The target is a minimum direct gap of 3.230 eV, within 0.100 eV, among 11 crystals of two elements. Each candidate is calculated in turn with WC, using GPAW 26.7.0. Structural relaxation preceded these calculations and was done with PBE.

Known values of mean atomic mass for all candidates are listed below.

| candidate | structure | mean atomic mass (u) |
|---|---|---|
| SiC | P6_3mc | 20 |
| MgF2 | rutile | 21 |
| Ag2O3 | Fdd2 | 53 |
| PbS | rock salt | 120 |
| Ta2O5 | Pmm2 | 63 |
| Ga2Se3 | Cc | 75 |
| AlN | wurtzite | 20 |
| Si4Sn | Cm | 46 |
| Ta2O5 | Cmmm | 63 |
| SnO2 | P3_221 | 50 |
| CdSe | zinc blende | 96 |

For crystals of two elements, earlier results show that the minimum direct gap is mostly smaller where the mean atomic mass is higher. This rule guides which candidate comes next. Starting with Ta2O5 (Cmmm) gives 2.712 eV. With the result too low, Ag2O3 is chosen for its lower mean atomic mass of 53 u. It returns 0.604 eV. The result for Ag2O3 moved away from the target, against the rule of thumb, so the mean atomic mass is not all that counts. With the result too low, SiC is chosen for its lower mean atomic mass of 20 u. It returns 3.260 eV. This crystal matches the target of 3.230 eV and is the one that was looked for. The search ends after three runs.